## A target ionisation energy for Si (diamond) and the thickness of a hydrogen-capped film with (001) faces that yields it

The task is to find the thickness of a hydrogen-capped film with (001) faces at which Si (diamond) has an ionisation energy of 5.557 eV. A deviation of 0.010 eV is allowed. Each run uses r2SCAN in VASP. Only a fixed set of settings is available. These are 5.4, 6.8, 8.2 and 9.5 Å.

We start at 8.2 Å. The result is 5.309 eV.
This value is too low. One run does not show which way to go. So we make a second run at 5.4 Å. It gives 5.557 eV.
This value is close enough to the target. No further runs are needed.